Which of 10 sheets that contain antimony has a band gap of 1.06 eV, within 0.05 eV, is determined by calculating the band gap of one candidate at a time with r2SCAN+D3(BJ)-ATM in the unnamed plane-wave code. For each candidate, the mean nearest-neighbour distance from earlier calculations is given in the following table.

| candidate | form | mean nearest-neighbour distance (Å) |
|---|---|---|
| YSbTe2Se | single layer | 2.9310 |
| InSbTe2Se | single layer | 2.8921 |
| NbSbS4 | single layer | 2.4945 |
| TaNbSb2S8 | single layer | 2.4868 |
| Bi2Sb2Te3Se3 | 3 layers | 2.9118 |
| GaSbTe2Se | single layer | 2.8087 |
| BiSbS3 | 2 layers | 2.6035 |
| ScSbTe2Se | single layer | 2.8476 |
| ScSbTe3 | 3 layers | 2.9198 |
| GeSbTe3 | single layer | 2.6532 |

Among sheets that contain antimony, a larger mean nearest-neighbour distance has in earlier results mostly gone with a larger band gap, and the choice is made accordingly. For the first candidate, InSbTe2Se, the band gap comes out as 0.45 eV. Since the value falls short of the target, the search moves to a larger mean nearest-neighbour distance and takes ScSbTe3 (2.9198 Å). Its result is 0.52 eV. The result is too low. The next candidate therefore has a larger mean nearest-neighbour distance: YSbTe2Se, at 2.9310 Å, which gives 1.39 eV. The mean nearest-neighbour distance of the wanted crystal is expected to lie between 2.9198 Å and 2.9310 Å, according to the results to date and the rule that guided the search. No untried candidate falls within these bounds, so the search ends here. The closest value, 1.39 eV, was obtained for YSbTe2Se.